**Finding the share of Ga replaced by Al that gives Ga6Sb3As2P (Pm) a chosen transverse speed of sound**

At which share of Ga replaced by Al does Ga6Sb3As2P (Pm) reach a transverse speed of sound of 2.840 km/s, within 0.020 km/s? We answer this with PET-OMat-S calculations in UPET. Runs can only be done at 16.7, 66.7, 83.3 and 100 %.

Starting at 100 %, the calculation yields 3.027 km/s.

Since the opening run used a limiting setting and its value was too high, only one side is left to try. Running 66.7 % next gives 2.844 km/s. Since this falls within the tolerance, no further run is needed.